Take Al3SbAs2 (P3m1). Which biaxial strain in the (0001) plane gives it a density of 3.85 g/cm³, to within 0.01 g/cm³? We'll find out by running PBEsol in VASP. The choices are -1, -0.5, 0, +0.5 and +1 %. Those are the only settings we can run.

At 0 %, the result is 3.91 g/cm³. That's our starting point. So far the value is too high. We know that stretching a crystal usually lowers its density. So the next setting is +0.5 %. It gives 3.88 g/cm³. Put a straight line through those two points. The target sits at roughly +1.00 %. We run +1 %, the nearest setting, and get 3.85 g/cm³. That is within the tolerance. We stop here.